The task: find the pressure that gives BaSeO4 (F-43m) a band gap of 3.52 eV, within 0.01 eV. We use PBEsol in Quantum ESPRESSO. Only the settings 0, 2.5, 5, 7.5 and 10 GPa are available for a run, and the search stays within them.

A first run at 10 GPa returns 3.65 eV. The search starts at the end of the available range, but the value there is too high. As a result, every remaining candidate lies on one side, and 5 GPa comes next. It yields 3.57 eV. A straight line through the last two runs reaches the target at about 1.9 GPa. The nearest available setting is 2.5 GPa, and it gives 3.52 eV. This meets the target of 3.52 eV within the tolerance, after three runs in total.